## Debye temperature as a selection criterion for crystals of three elements

Among 12 crystals of three elements we look for a crystal whose Debye temperature is 425.9 K to within 20.0 K. Each candidate is calculated separately with PET-OMat-S, using UPET 0.3.1.

Known mean atomic masses of the candidates:

\begin{tabular}{lrr}
\hline
candidate & structure & mean atomic mass (u) \\
\hline
TaNb5N6 & P-62m & 60.8 \\
Ni2HgSe3 & P-3m1 & 92.5 \\
In4CuAu & P4/mmm & 120.0 \\
LaNiCu4 & Cmmm & 75.3 \\
GdYBi2 & R-3m & 166.0 \\
HfTiSi & P-62m & 84.8 \\
Li4InH4 & I4/m & 16.3 \\
YScN2 & P4/mmm & 40.5 \\
VWSi & P-62m & 87.6 \\
Zr6GaTe2 & P-62m & 96.9 \\
Al8CoNi3 & Pm-3m & 37.6 \\
Nb5VN6 & P-6m2 & 50.0 \\
\hline
\end{tabular}

For crystals of three elements, earlier results suggest that a higher mean atomic mass usually comes with a lower Debye temperature, so the choice follows that trend. First, TaNb5N6 is calculated, with a Debye temperature of 653.3 K. The result is above the target. The next candidate should have a higher mean atomic mass, and In4CuAu (mean atomic mass 120.0 u) gives 189.3 K. From a linear estimate, the target corresponds to a mean atomic mass of roughly 89.8 u. We therefore calculate VWSi, whose mean atomic mass of 87.6 u is nearest to this, and obtain 417.5 K. Its result lies within the tolerance, so this is the crystal that was looked for.